Which of 16 point defects in crystals that contain germanium has a substitution energy of 0.616 eV, to within 0.050 eV? To answer this, candidates are calculated one after another with PET-OMAD-S, using UPET 0.3.1. Earlier calculations give the following values of the change in volume per atom for the candidates.

| candidate | crystal structure | defect | change in volume (%) |
|---|---|---|---|
| Si3Ge2 | R-3m | In-doped, cell of 30 atoms | 1.5 |
| ZnCu2GeSe4 | I-4 | Pt-doped, cell of 32 atoms | 0.9 |
| Li2AlGa2Ge | Cm | Cd-doped, cell of 24 atoms | 1.6 |
| Co4SiGe3 | R3 | Ga-doped, cell of 32 atoms | 0.7 |
| ZnGeO3 | R3c | In-doped, cell of 40 atoms | 1.8 |
| TiSiGe | Fdd2 | Zn-doped, cell of 36 atoms | 0.5 |
| V6OsGe | Pm-3 | Ga-doped, cell of 32 atoms | 0.1 |
| Pd4SiGe | P-6 | Ga-doped, cell of 36 atoms | 0.0 |
| Si4Ge3 | Imm2 | P-doped, cell of 28 atoms | −0.5 |
| SiGe7 | R3m | As-doped, cell of 32 atoms | 0.5 |
| Si3Ge3Sn2 | Cm | P-doped, cell of 32 atoms | −0.4 |
| Si9Ge | Cm | P-doped, cell of 30 atoms | −0.6 |
| SiGe5C2 | P3m1 | Ga-doped, cell of 32 atoms | −0.6 |
| CdGeAs2 | I-42d | Ga-doped, cell of 32 atoms | −0.2 |
| W3Si5Ge | Fmm2 | As-doped, cell of 27 atoms | 0.7 |
| CsGeBr3 | R3m | In-doped, cell of 35 atoms | −0.6 |

The choice among the candidates draws on earlier results for point defects in crystals that contain germanium, in which those with a larger change in volume per atom mostly also have a higher substitution energy. The search started from P-doped Si3Ge3Sn2, for which the calculated substitution energy is 0.214 eV. Because the result is too low, a candidate with a larger change in volume per atom followed, namely Zn-doped TiSiGe with 0.5 %. The calculated value is 0.886 eV. From a linear estimate through the last two points, a change in volume per atom of about 0.1 % is expected to meet the target. Ga-doped V6OsGe, with 0.1 %, lies closest, and it gave 0.619 eV. As this agrees with the target of 0.616 eV, the crystal in question is the one sought, found after three runs.